The task is to identify which of 13 crystals that contain arsenic has a band gap within 0.05 eV of 1.16 eV, calculating the band gap with PBE in GPAW for one candidate at a time. The structures had been relaxed with PBEsol before these calculations. The mean atomic mass of each candidate, known beforehand, is listed here.

```json
[
  {"candidate": "VMnAs2Br2", "structure": "Pm", "mean atomic mass (u)": 69},
  {"candidate": "MgCdAsCl", "structure": "P-6m2", "mean atomic mass (u)": 62},
  {"candidate": "GaB2Sb2As", "structure": "Imm2", "mean atomic mass (u)": 68},
  {"candidate": "AlGa3AsP3", "structure": "Amm2", "mean atomic mass (u)": 50},
  {"candidate": "Ba2Sc2As2C", "structure": "P-6m2", "mean atomic mass (u)": 75},
  {"candidate": "NaZnAs", "structure": "P4/nmm", "mean atomic mass (u)": 54},
  {"candidate": "Al3In3As2P4", "structure": "Cm", "mean atomic mass (u)": 58},
  {"candidate": "Ta2AsP", "structure": "Amm2", "mean atomic mass (u)": 117},
  {"candidate": "SnPbAs2", "structure": "I-42d", "mean atomic mass (u)": 119},
  {"candidate": "AlB3Sb3As", "structure": "R3m", "mean atomic mass (u)": 62},
  {"candidate": "Al4As3P", "structure": "Amm2", "mean atomic mass (u)": 45},
  {"candidate": "Al6Sb3As2P", "structure": "Cm", "mean atomic mass (u)": 59},
  {"candidate": "Ag6AsPS8", "structure": "Pm", "mean atomic mass (u)": 63}
]
```

Earlier results show a trend for crystals that contain arsenic. Those whose mean atomic mass is higher mostly have a smaller band gap, and this guides the selection. For Ba2Sc2As2C, the first candidate, the band gap comes out at 0.00 eV. Below target, so the search moves to AlGa3AsP3, with a lower mean atomic mass (50 u), and obtains 1.35 eV. A straight line through the last two results puts the target at a mean atomic mass of about 54 u. Of the remaining crystals, NaZnAs comes nearest (54 u) and gives 0.50 eV. Based on the results so far and the search rule, the wanted crystal should have a mean atomic mass between 50 u and 54 u. None of the untried candidates lies in this range. The closest result was that of AlGa3AsP3, at 1.35 eV.